Search for the biaxial strain in the (0001) plane at which Ta4Nb3C7 (R-3m) reaches a set mean nearest-neighbour distance

Using Quantum ESPRESSO with PBEsol, I determine at which biaxial strain in the (0001) plane the mean nearest-neighbour distance of Ta4Nb3C7 (R-3m) is 2.204 Å, to within 0.003 Å. The protocol allows runs at -3, -1.5, 0, +1.5 and +3 % and at no other settings.

Run 1 is at 0 %. It gives 2.215 Å. The last run left the value too high. Given that stretching a crystal usually moves its atoms apart, the next setting should be -3 %. With it I get 2.190 Å. I estimate the target at about -1.3 % with a straight line through the previous two runs. Running at -1.5 %, the nearest setting, I obtain 2.203 Å. This is within the tolerance, so I stop here.